**Selecting a crystal from the crystals that contain vanadium by its density**

We sought which of 9 crystals that contain vanadium has a density of 6.163 g/cm³, within 0.100 g/cm³, calculating the density one candidate at a time with PET-OMat-S in UPET.

The table below gives the known mean atomic mass for all candidates.

| candidate | structure | mean atomic mass (u) |
|---|---|---|
| TiV3Mo8 | P-4m2 | 81 |
| VCoSn | half-Heusler | 76 |
| VGe2Sb | R3m | 79 |
| TiV2MoN4 | P3m1 | 38 |
| Ta4NbVC4 | C2/m | 92 |
| TiVB2 | Amm2 | 30 |
| VSn2SbO6 | Amm2 | 51 |
| VCr3N4 | Pmmm | 33 |
| V7Fe6 | R-3m | 53 |

The choice among the candidates is guided by earlier results for crystals that contain vanadium, in which a higher mean atomic mass mostly came with a higher density.

A first calculation for TiV2MoN4 gives 6.754 g/cm³.

As the result is too high, VCr3N4 was taken next because of its lower mean atomic mass, 33 u, and it gives 6.232 g/cm³.

With 6.232 g/cm³, VCr3N4 meets the target of 6.163 g/cm³, after two runs.